Using DFTB+ 25.1 at the non-SCC DFTB level, we search for the biaxial strain in the (10-10) plane at which the volume per atom of SiC (P3m1) equals 10.9 Å³ within 0.1 Å³. In the present work, only the settings -1, 0, +1 and +2 % were accessible to calculation.

A first calculation is made at 0 %, giving 10.5 Å³. The value obtained so far is too low. Since stretching a crystal usually gives it more volume, the next run used +1 %, which gave 10.7 Å³. A linear estimate based on the last two runs places the target near +2.0 %. The closest available setting is +2 %, which yields 10.9 Å³. The value thus meets the target of 10.9 Å³ within the stated tolerance, and the search ends here after three runs.